We want to find the biaxial strain in the (100) plane that brings the minimum optical phonon frequency of Si7Sn (Pm) to 40.48 cm⁻¹, give or take 1.00 cm⁻¹, using PBE in the unnamed code. Runs can be done at -0.75, 0, +0.75 and +1.5 %, but not at any setting in between or beyond.

The search begins at +1.5 %, with a result of 50.93 cm⁻¹. Starting at one end of the range gave a value above what we want. From here the search can only go one way, so we try 0 %. The result is 40.77 cm⁻¹. That falls close enough to 40.48 cm⁻¹, and the search is done.